SF6 (Im-3m): mean nearest-neighbour distance against pressure

The mean nearest-neighbour distance of SF6 (Im-3m) should come to 1.559 Å, within 0.001 Å. Runs with HSE06+D3 in VASP 6.6.1 search for the pressure that gives it. Runs are possible only at 0, 2, 4, 6 and 8 GPa.

First run at 4 GPa: 1.556 Å.
Because pressure usually brings the atoms closer together, a value that is too low points to 0 GPa as the next setting. It gives 1.563 Å.
Drawing a straight line through the last two results puts the target near 2.3 GPa. The closest available setting is 2 GPa, which gives 1.559 Å.
The result is within tolerance, which ends the search after three runs.

In order of execution, the runs described above were:

```
pressure (GPa)	mean nearest-neighbour distance (Å)
4	1.556
0	1.563
2	1.559
```